I search 11 crystals that contain hafnium for a volume per atom of 11.6 Å³, allowing 0.4 Å³. One candidate at a time, I compute the volume per atom with LDA in VASP.

Known in advance is the mean atomic mass of each candidate, as follows.

```
candidate	structure	mean atomic mass (u)
HfSi	NiAs type	103.3
ZrHf2TiO8	Pmm2	52.0
HfNiGe	P6_3mc	103.3
Hf3TiO8	P-4m2	59.3
Zr2HfTiO8	P1	44.7
Mg3Hf3Tl2	Amm2	127.1
ZrHfO4	P-4m2	55.6
Hf3SnO8	P-43m	65.2
HfSi2GeO8	I-4m2	36.3
HfN	zinc blende	96.2
ZrHf2TiO8	P-42m	52.0
```

I choose using a trend from earlier results for crystals that contain hafnium: where the mean atomic mass is higher, the volume per atom is mostly larger as well.

First I calculate Hf3TiO8: 10.2 Å³.

To bring the value up I need a higher mean atomic mass, so I calculate HfN (96.2 u) and find 14.1 Å³.

The straight line through the last two results crosses the target at a mean atomic mass of about 72.5 u. I therefore calculate Hf3SnO8 (65.2 u), which gives 10.6 Å³.

After three runs, the results and the rule that guided the search place the wanted crystal at a mean atomic mass between 65.2 u and 96.2 u. None of the candidates I have not yet tried has a mean atomic mass in that range, so the search ends without a match. The closest result I obtained was that of Hf3SnO8, at 10.6 Å³.